# Finding a crystal with a chosen substitution energy among tin-doped crystals

The question in this section is which of 10 tin-doped crystals has a substitution energy of 0.82 eV, to within 0.20 eV. The substitution energy was calculated one candidate at a time with PET-OMAD-S in UPET.

The distance to the site's neighbours of each candidate is already known from earlier calculations and is listed in the table below.

| candidate | crystal structure | defect | mean distance to neighbours (Å) |
|---|---|---|---|
| Nb2WSi3C6 | P3m1 | Sn-doped, cell of 48 atoms | 2.3752 |
| BiSb3 | R3m | Sn-doped, cell of 28 atoms | 3.1016 |
| Si7Ge | Pmm2 | Sn-doped, cell of 32 atoms | 2.5361 |
| Zn2Al5 | C2/m | Sn-doped, +1.5% biaxial strain in the (001) plane, cell of 35 atoms | 2.9563 |
| LiGaAg2 | Heusler | Sn-doped, cell of 32 atoms | 2.8168 |
| B2SbAs | P-4m2 | Sn-doped, cell of 32 atoms | 2.2332 |
| Hf4CoIr3Sb4 | P-43m | Sn-doped, cell of 24 atoms | 2.9341 |
| Hf2TiCN2 | I4mm | Sn-doped, cell of 30 atoms | 2.2583 |
| InRh | CsCl type | Sn-doped, cell of 32 atoms | 2.7285 |
| GeO2 | P4_2/mnm | Sn-doped, cell of 48 atoms | 2.0190 |

Previous results indicate that, for tin-doped crystals, those with a larger distance to the site's neighbours tend to have a lower substitution energy. I used this to select the candidates.

First, Sn-doped LiGaAg2 was calculated, and the result is -0.01 eV. As this is too low, a crystal with a smaller distance to the site's neighbours was needed, and Sn-doped InRh, at 2.7285 Å, gives 0.07 eV. The value is below the target, so the next candidate has a smaller distance to the site's neighbours. This is Sn-doped Si7Ge (2.5361 Å), which gives 0.48 eV. A linear estimate based on the last two results suggests a distance to the site's neighbours of about 2.3765 Å. Of the remaining crystals, Sn-doped Nb2WSi3C6 (2.3752 Å) lies nearest to this, and its result is 5.36 eV. The closest result obtained was 0.48 eV, for Sn-doped Si7Ge. According to the trend in the results and the guiding rule, a distance to the site's neighbours between 2.3752 Å and 2.5361 Å would be needed, but no candidate left to try had a value in that range, and so the search was brought to an end at this point.